Target: a Fermi velocity of 8.35 ×10⁵ m/s for MgGeBiP (R3m), within 0.10 ×10⁵ m/s. Setting: pressure. Method: PBE in VASP. Calculations are available only at 0, 2, 4 and 8 GPa.

The search begins at 0 GPa, with a result of 7.53 ×10⁵ m/s. The search began at an end of the available settings. That result falls short of the target. The next candidate is 4 GPa, on the only side left. It yields 8.66 ×10⁵ m/s. Drawing a straight line through the last two results points to about 2.9 GPa. At the nearest setting, 2 GPa, the result is 8.17 ×10⁵ m/s. No setting meets the tolerance. The target of 8.35 ×10⁵ m/s lies between the results for 2 GPa and 4 GPa, two neighbouring settings. The closer one is 2 GPa, with 8.17 ×10⁵ m/s. A straight line between the two results reaches the target near 2.7 GPa.